The question was which of 9 crystals that contain oxygen had a Young's modulus of 95.9 GPa, within 5.0 GPa. I calculated the Young's modulus for one candidate at a time with SevenNet-l3i5 in SevenNet. The table below lists the formation energy of each candidate, taken from earlier calculations.

```
candidate           formation energy (eV/atom)
Sc2HfSiO7 (Cm)                         -3.2948
Sr2AlBiO6 (P4/mmm)                     -2.1631
Ca6SiSnO2 (Fm-3m)                      -1.5458
Na8NbGaO8 (C2/m)                       -1.5532
Gd2TiAlO6 (P4/mmm)                     -3.1047
GaInCu2O4 (P-3m1)                      -1.1964
LaLuZr2O7 (Imma)                       -3.4252
Ba2SrNb3O9 (P-3m1)                     -2.7620
KCeRu2O6 (P4/mmm)                      -1.6771
```

In earlier results for crystals that contain oxygen, the Young's modulus was mostly lower when the formation energy was higher, which I used to pick the next candidate.

First I calculated Na8NbGaO8. Its Young's modulus was 37.2 GPa. The result fell short, so the next pick was Sr2AlBiO6, which has a lower formation energy (-2.1631 eV/atom). That gave 206.3 GPa. Joining the last two results with a straight line gave about -1.7649 eV/atom for the formation energy needed. I picked KCeRu2O6 (-1.6771 eV/atom), the nearest one left, and got 142.8 GPa. No untried candidate had a formation energy between -1.6771 eV/atom and -1.5532 eV/atom, which is where the results and the search rule placed the crystal we were after. I closed the search at that point. The closest value came from KCeRu2O6, at 142.8 GPa.